### Finding the shear strain between [001] and [110] that gives AlAs (zinc blende) a specified band gap

At which shear strain between [001] and [110] does the band gap of AlAs (zinc blende) come to 1.21 eV, within 0.01 eV? Calculations with WC, carried out in GPAW 26.7.0 with local orbitals, are used to answer this. Before these calculations, the structures were relaxed with r2SCAN. Calculations can be carried out only at the following settings: 0, +1.2, +2.4 and +3.6 %.

The search begins at 0 %, where the result is 1.37 eV. The first run, at the extreme setting, gave a value that was too high, which leaves only one direction open. The run at +2.4 % comes next and yields 1.25 eV. Drawing a straight line through the last two points puts the target near +3.2 %. The next run is therefore made at +3.6 %, the nearest available setting, and gives 1.19 eV. The target of 1.21 eV lies between the results for +2.4 % and +3.6 %, which are neighbouring settings, but neither result is within the tolerance. The closer of the two is +3.6 %, with 1.19 eV. A straight line between the two results reaches the target at about +3.2 %.